Which of the 12 crystals of space group P6/mmm has a Fermi velocity of 4.6 ×10⁵ m/s? A result within 0.2 ×10⁵ m/s is accepted, and the Fermi velocity is obtained for each candidate separately from rev-vdW-DF2 calculations in CP2K.

The table below lists the mean nearest-neighbour distance of the candidates, taken from earlier calculations.

| candidate | mean nearest-neighbour distance (Å) |
|---|---|
| ScB2 | 2.045 |
| BaGa2 | 2.916 |
| Ti | 2.688 |
| Ta | 2.717 |
| LuB2 | 2.111 |
| TaB2 | 1.998 |
| NbB2 | 2.009 |
| LaAg2 | 2.988 |
| Zr | 2.986 |
| LaGa2 | 2.776 |
| Nb | 2.677 |
| MoB2 | 1.968 |

For crystals of space group P6/mmm, earlier results indicate that the Fermi velocity is mostly lower where the mean nearest-neighbour distance is larger. This trend is used in choosing the next candidate. The first candidate is Zr, and its Fermi velocity is found to be 3.3 ×10⁵ m/s. Since the result falls short of the target, the next candidate should have a smaller mean nearest-neighbour distance. Ti is chosen (2.688 Å), and 2.3 ×10⁵ m/s is obtained. Against expectation, Ti has taken the search further from the target. Thus the mean nearest-neighbour distance alone does not decide the outcome, and further candidates must be tried. As the result is too low, LuB2 is taken next, its mean nearest-neighbour distance of 2.111 Å being smaller. The calculation gives 6.8 ×10⁵ m/s. As the result is too high, Nb is taken next, its mean nearest-neighbour distance of 2.677 Å being larger. The calculation gives 4.5 ×10⁵ m/s. Since the target of 4.6 ×10⁵ m/s is met within the tolerance, this crystal is taken as the answer.